At what biaxial strain in the (010) plane does the in-plane stress of Y3BiSe2O4 (Amm2) reach 0.995 GPa, to within 0.200 GPa? We answer this with PBEsol calculations in VASP 6.6.1. Since calculations could be done at -1, -0.5, +0.5 and +1 % only, the question must be answered among these values.

Starting at -1 %, we find -1.853 GPa. Because more stretching needs more tensile stress and the current value is too low, the search moves to -0.5 %. The result there is -0.910 GPa. Drawing a straight line through the last two results, we expect the target near +0.51 %. We therefore run at +0.5 %, the closest available setting, and obtain 0.869 GPa. This meets the target: at +0.5 % the result is 0.869 GPa, after three runs in all.